**Steering the minimum direct gap of GaSe (single layer) with the biaxial strain in its plane**

Which biaxial strain in its plane puts the minimum direct gap of GaSe (single layer) at 1.404 eV, allowing 0.040 eV either way? Runs with PBEsol in Quantum ESPRESSO 7.5 provide the answer. Runs were possible at a fixed set of values, namely 0, +1, +2 and +4 %.

The search begins at 0 %, which gives 2.212 eV.
The first result, from an end of the range, was too high. All remaining settings lie on one side of it. The next choice is +2 %. That run returns 1.766 eV.
A straight line through the last two runs reaches the target at about +3.6 %. The nearest available setting is +4 %, which gives 1.382 eV.
That counts as a match for 1.404 eV. The search stops after three runs.